Screening crystals that contain hafnium for a target formation energy

Among 11 crystals that contain hafnium, the aim is to find a crystal with a formation energy of -3.5850 eV/atom, within 0.1000 eV/atom. Each candidate is calculated in turn, using MACE-MPA-0 in MACE 0.3.16. The following table gives the mean nearest-neighbour distance of the candidates, taken from calculations made earlier.

| candidate | structure | mean nearest-neighbour distance (Å) |
|---|---|---|
| Hf2Al3Cu | Cm | 2.5908 |
| HfTi2TaSi4 | Pmm2 | 2.5947 |
| Zr2Hf3O10 | I4/mmm | 2.2059 |
| HfOs | CsCl type | 2.8184 |
| HfTi5N6 | P-31m | 2.1648 |
| Ba2HfTiO6 | P4mm | 2.1597 |
| ZrHfO4 | P2_1/m | 2.0785 |
| ZrHf3Te2S2O4 | P1 | 2.2953 |
| Hf3As2S3 | P-62m | 2.5816 |
| ZrHfPb2O6 | Fm-3m | 2.2548 |
| HfNbWC3 | P3m1 | 2.2275 |

Earlier results for crystals that contain hafnium indicate that a larger mean nearest-neighbour distance mostly goes with a higher formation energy, and the workflow uses this to choose among the candidates.

Beginning with HfNbWC3, the workflow obtains a formation energy of -0.5109 eV/atom. This is too high, so the next candidate should have a smaller mean nearest-neighbour distance. The choice is Ba2HfTiO6, whose mean nearest-neighbour distance is 2.1597 Å, and it gives -3.3765 eV/atom. Since the result lies above the target, a crystal with a smaller mean nearest-neighbour distance is taken next: ZrHfO4, at 2.0785 Å, which gives -3.6096 eV/atom. Since the result lies within the tolerance around the target of -3.5850 eV/atom, this crystal is the one sought, and the search is complete.